Which of the 17 crystals that contain indium reaches a minimum direct gap of 1.552 eV, within 0.080 eV? To answer this, AM05 calculations in SIESTA 5.4.2 are run for one candidate at a time. The table below lists the mean atomic mass, already known, for each candidate.

| candidate | structure | mean atomic mass (u) |
|---|---|---|
| ScInN2 | C2/m | 46.9 |
| YGaIn4N6 | P3 | 58.5 |
| Al2GaInP4 | P-4m2 | 45.3 |
| AlIn2Sb3 | Imm2 | 103.7 |
| AlGaIn2N4 | I-4 | 47.8 |
| Ga2InN3 | I-4m2 | 49.4 |
| Ga2InN3 | R3 | 49.4 |
| NbInO4 | I-4m2 | 45.3 |
| Y2In3N5 | R-3m | 59.2 |
| Sc2InN3 | I-4m2 | 41.1 |
| Na3In2Cl5 | C2/m | 47.6 |
| In2O3 | P3_121 | 55.5 |
| LiInTeSe | I2_12_12_1 | 82.1 |
| GaInO3 | R3c | 46.5 |
| Ga4InAs2P3 | R3m | 63.6 |
| Ga3InAsP3 | P3m1 | 61.5 |
| KInTe2 | I4/mcm | 102.3 |

Among crystals that contain indium, a higher mean atomic mass has mostly gone with a smaller minimum direct gap in earlier results. The choice of candidates follows this trend.

Starting with Sc2InN3, the calculation gives 1.966 eV. Since the result is above the target, the next candidate has a higher mean atomic mass. The choice is Ga2InN3 (I-4m2) (49.4 u), which gives 0.743 eV. The value lies below the target, so the search turns to a lower mean atomic mass and takes Al2GaInP4, at 45.3 u. This gives 1.660 eV. With the result too high, AlGaIn2N4 is chosen for its higher mean atomic mass of 47.8 u. It yields 1.068 eV. This is too low, so a crystal with a lower mean atomic mass is next: GaInO3, with 46.5 u. It gives 1.555 eV. With this result, the crystal sought has been found.